At what shear strain between [100] and [010] does the minimum direct gap of Ba2HfTiO6 (Pmm2) come to 2.80 eV (within 0.01 eV)? To find out, we ran RPBE calculations in SIESTA 5.4.2. The structures used here come from an earlier relaxation with PBE. Runs can only be done at the following settings: 0, +1.8, +3.6 and +5.4 %.

The first run, at +3.6 %, gives 2.72 eV. That falls short of the target. To see which way to go we need a second run, at +5.4 %, and it gives 2.64 eV. A straight line through the last two runs reaches the target at about +1.8 %. The nearest available setting is +1.8 %, which gives 2.79 eV. With that, the result is inside the tolerance and no further runs are needed.